This search determined the biaxial strain in the (0001) plane at which the mean nearest-neighbour distance of Ga2TeSe (R3m) equalled 2.5107 Å within 0.0005 Å, using PBE+D3(BJ) in GPAW 26.7.0. The runs were restricted to the following settings: -1.5, -1, -0.5 and 0 %.

A first calculation at 0 % yielded 2.5169 Å. -1 % was tried next and gave 2.5106 Å. It had been chosen because the value was too high and because stretching a crystal usually moves its atoms apart. At -1 % the value of 2.5106 Å met the target, and the search ended after two runs. Interpolation between the runs placed the exact value of 2.5107 Å at roughly -0.984 %.